This section describes how I searched 9 crystals that contain calcium for a band gap of 2.31 eV (within 0.10 eV), computing the band gap for each candidate in turn with GAM in VASP.

The formation energy of each candidate is known from earlier calculations and is listed below.

```
candidate          formation energy (eV/atom)
SrCa2Te3 (P-3m1)                        -1.28
CaHF (P4/nmm)                           -2.12
SrCa2SbN (P4/mmm)                       -0.56
Ca2Mg4TeS5 (C2/m)                       -1.08
SrCa2Se3 (P-3m1)                        -1.64
BaCaSnO4 (Cmc2_1)                       -2.07
SrCa2PN (P4/mmm)                        -0.43
SrCa2S3 (P-3m1)                         -1.82
CaSnO3 (I4/mcm)                         -1.95
```

Among crystals that contain calcium, a higher formation energy has mostly gone with a smaller band gap in earlier results, and I chose candidates accordingly.

For the first candidate, Ca2Mg4TeS5, the calculation gives 1.59 eV.

Because this is too low, I picked SrCa2Se3 next, with a lower formation energy (-1.64 eV/atom). The calculation yields 2.26 eV.

With this result, the crystal meets the target value 2.31 eV, and no further candidates were needed.